Adjustment of biaxial strain in the (001) plane to obtain a given band gap in SiO2 (rutile)

The aim is to find the biaxial strain in the (001) plane for which SiO2 (rutile) has a band gap of 5.31 eV, to within 0.04 eV. Calculations with PBE+D3(BJ), carried out in Quantum ESPRESSO 7.5, serve this purpose. The crystal structures used in these calculations had previously been relaxed with PBE. Results can be obtained at -3, -1.5, 0, +1.5 and +3 %, and at no other settings.

A first calculation is carried out at 0 % and returns 5.08 eV. The result lies below the target. Since one run alone does not show which way to go, a further calculation follows at +3 %. It yields 4.69 eV. A linear estimate based on the last two results places the target near -1.8 %. The run is therefore made at -1.5 %, the closest available setting, and yields 5.32 eV. The result is therefore close enough to the target of 5.31 eV, and the search ends after three runs.